Using vdW-DF-C09 in SIESTA 5.4.2, I searched 10 crystals that contain indium for a Debye temperature of 531.53 K, within 7.00 K, one calculation at a time.

Here is the volume per atom of each candidate, as found in earlier calculations.

| candidate | structure | volume per atom (Å³) |
|---|---|---|
| In2PN | P-4m2 | 20.6 |
| SrInSn | P6_3/mmc | 30.6 |
| ScAlIn2O6 | R3 | 11.5 |
| Ga2InSbAs2 | P3m1 | 27.3 |
| In4CuAg | I422 | 20.8 |
| InP | wurtzite | 26.0 |
| Ba3Al2In2 | Immm | 35.3 |
| In2Te5 | I4/m | 33.6 |
| InBSbP | R3m | 22.1 |
| GaInTe5 | I-4 | 32.2 |

For crystals that contain indium, earlier results show a clear tendency: a larger volume per atom mostly comes with a lower Debye temperature. I let this guide the choice.

The search opens with InBSbP, whose Debye temperature turns out to be 342.66 K.

The value is too low, so the next candidate has a smaller volume per atom: ScAlIn2O6, at 11.5 Å³, giving 531.23 K.

With this, the search is over: this crystal is the one I was after.